The aim is to find, among 9 crystals of space group R-3, a crystal whose effective electron mass is 0.54 mₑ within 0.07 mₑ. We use PBE in CP2K and calculate one candidate at a time.

The band gap of each candidate is known from previous calculations and is given in the table.

| candidate | band gap (eV) |
|---|---|
| MgSnB2O6 | 3.6 |
| Li2TaNbO6 | 2.8 |
| MgSnO3 | 2.3 |
| CaTiO3 | 3.7 |
| Na2TaSbO6 | 2.6 |
| La4Zr3O12 | 4.0 |
| ScGaIn2O6 | 2.1 |
| NaTaO3 | 4.8 |
| LiSbO3 | 2.3 |

Among crystals of space group R-3, a larger band gap has in earlier results mostly gone with a larger effective electron mass, and we use this to pick the next candidate.

The search begins with MgSnO3. Its calculated effective electron mass is 0.26 mₑ.

Too low, so we pick a larger band gap. For Na2TaSbO6, with 2.6 eV, we get 0.46 mₑ.

A straight line through the last two results puts the target at a band gap of about 2.7 eV. Of the crystals left, Li2TaNbO6 comes nearest, at 2.8 eV, and gives 0.63 mₑ.

The search ends here without a match. Going by the results so far and the rule that guided the search, the crystal we want should have a band gap between 2.6 eV and 2.8 eV, but none of the candidates we have not yet tried falls in that range. The closest result was that of Na2TaSbO6, at 0.46 mₑ.